The aim here is to find the biaxial strain in the (001) plane at which NbGe2 (I4/mmm) has a volume per atom of 16.53 Å³, within 0.04 Å³, using MACE-MPA-0 calculations in MACE. No intermediate settings are available, as runs are limited to -1.5, -0.75, 0, +0.75 and +1.5 %.

The search begins with a run at 0 %. The result is 16.71 Å³. Because stretching a crystal usually gives it more volume and the current value is too high, the workflow selects −1.5 % as the next setting. It returns 16.34 Å³. Drawing a straight line through the two most recent points suggests about −0.73 %. The closest setting that can be used is −0.75 %, yielding 16.52 Å³. As this falls within the tolerance, the search is complete after three runs.

All runs from this workflow are summarised in the following table, in order of execution.

| strain (%) | volume per atom (Å³) |
|---|---|
| 0 | 16.71 |
| −1.5 | 16.34 |
| −0.75 | 16.52 |